Dependence of the Fermi velocity of Al2Ni (Immm) on shear strain between [010] and [001]

This search determines the shear strain between [010] and [001] that brings the Fermi velocity of Al2Ni (Immm) to 7.729 ×10⁵ m/s (tolerance 0.006 ×10⁵ m/s). Each run is a PBE calculation in CP2K 2026.2. Runs are available only at 0, +1.2, +2.4 and +3.6 %.

A first calculation at +3.6 % yields 7.595 ×10⁵ m/s.

With the first run at an end of the range and its result too low, the remaining candidates lie on one side. +2.4 % is run next and gives 7.687 ×10⁵ m/s.

Moving on in the same direction to 0 % gives 7.747 ×10⁵ m/s.

From the last two runs, a straight line places the target at roughly +0.7 %, so the nearest available setting, +1.2 %, is run next and gives 7.731 ×10⁵ m/s.

The search is complete after four runs, since this value is within the tolerance.

The complete set of runs, in the order they were made, appears in the table below.

```
strain (%)  mean Fermi velocity (×10⁵ m/s)
3.6                                  7.595
2.4                                  7.687
0                                    7.747
1.2                                  7.731
```